Searching crystals that contain scandium for a set band gap

We searched 9 crystals that contain scandium for a band gap of 1.10 eV within 0.08 eV, running PW91 in GPAW 26.7.0 on one candidate at a time. All structures had first been relaxed with PBE. The table gives the mean atomic mass of each candidate, known in advance.

| candidate | structure | mean atomic mass (u) |
|---|---|---|
| Sc2GaInS6 | P-3m1 | 46.68 |
| Sc2InN3 | P-3m1 | 41.13 |
| ScRuP | P-62m | 59.00 |
| Sc2GaInSe6 | P-3m1 | 74.83 |
| ScNbN2O | Cmmm | 36.38 |
| Sc2Ni2Sn | P4/mbm | 65.20 |
| Sc3GaO6 | R3 | 30.06 |
| Sc2GaInO6 | P-3m1 | 37.04 |
| ScNiBi | half-Heusler | 104.21 |

For crystals that contain scandium, a higher mean atomic mass had mostly come with a smaller band gap in earlier results, so the search followed that trend.

First, Sc2GaInS6 was calculated and gave 0.37 eV. This was too low, so the next candidate had a lower mean atomic mass: ScNbN2O, at 36.38 u. It gave 1.20 eV. From a straight line through the two latest results, the target lay near a mean atomic mass of 37.62 u. We took Sc2GaInO6, at 37.04 u, and obtained 2.01 eV. For Sc2GaInO6, the value went the wrong way, which showed that the mean atomic mass was not the only factor. We carried on. Since the result was too high, we chose Sc2InN3, with a higher mean atomic mass of 41.13 u. It gave 1.06 eV. With this result the crystal was identified, and the search was complete.